The electron affinity of SnS2 (single layer) should come to 5.352 eV, within 0.007 eV. The question is which biaxial strain in its plane achieves this. Runs with PBEsol+D3(BJ) in Quantum ESPRESSO 7.5 are used to find out. Settings are fixed in advance. They are 0, +1, +2 and +3 %, and runs are possible at these only.

At 0 %, the first calculation gives 5.199 eV. Run one sat at the edge of the available settings. It came out too low. The remaining candidates all lie on one side. Next is +1 %. Its value is 5.252 eV. The last two runs suggest, on a straight line, a setting of about +2.9 %. The nearest available one is +3 %. At +3 %, the value is 5.348 eV. The result meets the target of 5.352 eV within the tolerance. The search stops after three runs.